**Finding the pressure that gives PdPtSiGe (Pm) a chosen mean nearest-neighbour distance**

Here the task is to find the pressure that brings the mean nearest-neighbour distance of PdPtSiGe (Pm) to 2.4671 Å, with a tolerance of 0.0010 Å. The runs are done with PBE in the unnamed plane-wave code. The runs I have available cover 0, 2.5, 5, 7.5 and 10 GPa and nothing in between.

At 7.5 GPa I obtain 2.4476 Å.

Since the value is too low and pressure usually brings the atoms closer together, I shift to 5 GPa. The result there is 2.4538 Å.

A linear estimate based on the last two runs points to about -0.4 GPa. At 0 GPa, the nearest available setting, the result is 2.4672 Å.

This is close enough to the target of 2.4671 Å, and the search ends after three runs.